This search varies the biaxial strain in the (0001) plane for HfWSiC (R3m). The target density is 11.90 g/cm³, within 0.02 g/cm³. Each run is a calculation with r2SCAN in VASP. The choice of setting is limited to -1.6, -0.8, 0, +0.8 and +1.6 %.

The search starts at −0.8 %. The result is 11.82 g/cm³. The value is too low. We know that stretching a crystal usually lowers its density. So we move to −1.6 %. The result is 11.89 g/cm³. The result is close enough to the target. No further run is needed.